The target is a band gap of 3.55 eV with a tolerance of 0.10 eV, among 12 crystals that contain lithium. Calculations use PBEsol+D3(BJ) in GPAW, one candidate at a time.

Each candidate's formation energy is already available from earlier calculations, as shown here.

\begin{tabular}{lrr}
\hline
candidate & structure & formation energy (eV/atom) \\
\hline
LiGa & Fd-3m & -0.39 \\
Li2Ga2TeSe3 & C2 & -0.77 \\
Li6NCl3 & P-3m1 & -1.39 \\
LiHF2 & R-3m & -2.37 \\
LiTlC & half-Heusler & 0.71 \\
SrLiO2 & P4/mmm & -2.00 \\
Li2MgGeO4 & C2/m & -2.28 \\
NaLiS2 & P3m1 & -1.02 \\
LiCd & Fd-3m & -0.28 \\
Li2Ga2TeS3 & C2 & -0.96 \\
Na5Li3O4 & P-43m & -1.45 \\
LiAlSi & half-Heusler & -0.22 \\
\hline
\end{tabular}

Earlier calculations on crystals that contain lithium show formation energies and band gaps mostly moving in opposite directions: a higher formation energy tends to come with a smaller band gap. The search relies on this.

The first calculation, for LiTlC, gives a band gap of 0.00 eV. To raise the value, the next choice has a lower formation energy: Li2Ga2TeSe3, with -0.77 eV/atom, giving 2.06 eV. A straight line through the last two results puts the target at a formation energy of about -1.84 eV/atom. Of the remaining candidates, SrLiO2 comes nearest (-2.00 eV/atom) and gives 0.00 eV. Contrary to what its formation energy suggests, the value for SrLiO2 moved away from the target. Factors other than the formation energy matter, and the search goes on. Since the value falls short of the target, we pick LiHF2, with a lower formation energy of -2.37 eV/atom. Its result is 8.14 eV. A linear estimate from the last two results places the target near a formation energy of -2.16 eV/atom. The closest candidate left is Li2MgGeO4, at -2.28 eV/atom, which yields 3.59 eV. This is the crystal the search was looking for. It took five runs.